The aim was to find which of 9 crystals of space group P2/c that contain oxygen has a band gap of 4.1 eV to within 0.2 eV. Candidates were calculated one after another with the unnamed code at the PBEsol level. The following table lists the candidates together with their formation energy, taken from earlier calculations.

```
candidate  formation energy (eV/atom)
TaInO4                        −2.4135
NbMnO4                        −2.2647
LuTaO4                        −3.2935
NbTlO4                        −1.8973
YTaO4                         −3.3430
ZnMoO4                        −1.8467
YNbO4                         −3.2504
HfTiO4                        −3.3102
NbFeO4                        −2.0797
```

For crystals of space group P2/c that contain oxygen, earlier results indicate that the band gap is mostly smaller when the formation energy is higher. This relation was applied in selecting the candidates.

A value of 2.9 eV was obtained for the first candidate, HfTiO4. A crystal with a lower formation energy was required, since the result was too low. For YTaO4, with −3.3430 eV/atom, the calculation yielded 4.0 eV. This crystal matches the target of 4.1 eV within the tolerance and was accordingly taken as the result of the search.